## Locating the share of Ga replaced by Al that yields a desired bulk modulus for Ga2O3 (C2/m)

Using UPET with PET-OMAD-S, we search for the share of Ga replaced by Al that brings the bulk modulus of Ga2O3 (C2/m) to 165.7 GPa within 1.0 GPa. Calculations are available only at 0, 25, 50, 75 and 100 %.

At 50 %, the initial calculation yields 172.4 GPa.

With the result above the target and only one point available, a run at 75 % tests the direction. It returns 179.1 GPa.

Linear estimation from the two latest runs gives about 25 %. The nearest available setting is 25 %, which returns 170.7 GPa.

The change was in the right direction but too small. Moving further, to 0 %, yields 165.3 GPa.

The result is close enough to the target of 165.7 GPa, so no further runs are needed.